Target: a minimum direct gap of 5.034 eV for AlGa3O6 (Cm), within 0.020 eV. Setting varied: pressure. Method: GLLB-SC in GPAW. Before these calculations, all structures had been relaxed with PBE. For this question, the choice is limited to 0, 2, 4 and 8 GPa, since those are the only settings at which runs are possible.

Run 1 is at 0 GPa and yields 4.913 eV. We began at the edge of the range of settings, and the value fell short. The search can only continue on the remaining side, and the next candidate is 2 GPa, giving 5.036 eV.

That result is close enough to the target, and the search ends. Exactly 5.034 eV corresponds, by interpolation between the runs, to about 1.97 GPa.